# Finding the thickness of a film with (101) faces that gives CuO (P4_2/mmc) the mean nearest-neighbour distance I want

To find the thickness of a film with (101) faces at which CuO (P4_2/mmc) has a mean nearest-neighbour distance of 1.8826 Å (within 0.0020 Å), I ran a series of r2SCAN calculations with the unnamed code. Runs are only possible at 5.1, 7.7, 10.2 and 12.8 Å, so the answer has to come from one of those settings.

The search begins at 5.1 Å, which gives 1.8354 Å.

The first run used the setting at the very end of the range, and its result was too low, so the search continued with the settings on the only side left, beginning with 10.2 Å. It gave 1.8721 Å.

Continuing in the same direction to 12.8 Å, since the previous step did not go far enough, gives 1.8829 Å.

That falls within the tolerance, so no further runs are needed.